## Searching crystals of four elements for a target transverse speed of sound

Among 9 crystals of four elements, we seek one whose transverse speed of sound is 2.697 km/s, to within 0.080 km/s. Runs in the unnamed plane-wave code with r2SCAN give the transverse speed of sound candidate by candidate. From earlier calculations, the candidates have the following volumes per atom:

```
candidate,structure,volume per atom (Å³)
Al4GeSb2Se,I-42m,26.6
ZrTiPb2O6,Cm,13.8
Cd5HgSeS5,P31m,26.0
ScAl2InO6,R3,10.0
Li5MoAs2N,P4/mmm,13.5
MnCd2Re5Ge4,Cmmm,17.8
ZnCdCu2O4,P4/mmm,10.5
Tl2CuAuO2,C2/m,21.9
GaInAg2Se4,I-4,26.5
```

The choice follows a trend seen in earlier results for crystals of four elements. Those with a larger volume per atom mostly have a lower transverse speed of sound. The first calculation treats Li5MoAs2N and yields 3.604 km/s. That is too high, so the next candidate has a larger volume per atom: MnCd2Re5Ge4, at 17.8 Å³. It gives 2.677 km/s. This crystal is the one the search looks for, and the search ends after two runs.